What biaxial strain in the (0001) plane puts the volume per atom of AlBN2 (R3m) at 8.444 Å³? Within 0.020 Å³ is good enough. We try settings one by one with SevenNet-0 in SevenNet 0.13.0. The choices are -1.6, -0.8, 0, +0.8 and +1.6 %. Those are the only settings we can run.

The first run is at 0 %, and it gives 8.219 Å³.

So far the value is too low. We know that stretching a crystal usually gives it more volume. So the next setting is +1.6 %. It gives 8.434 Å³. That is close enough to 8.444 Å³. The search is done after two runs.